For Mn2AsP (Pmc2_1), we ask which biaxial strain in the (001) plane gives a strain normal to the plane of 0.69 %, with a tolerance of 0.10 %, and answer it with SevenNet-0 runs in SevenNet 0.13.0. Runs can be performed at -1.5, -0.75, +0.75 and +1.5 %, but not at any intermediate setting.

At −1.5 %, the first result is 1.50 %. The value we have is too high, and a crystal that is stretched in a plane usually gets thinner across it. This places the next run at −0.75 %, which returns 0.73 %. This lies within the tolerance, which completes the search.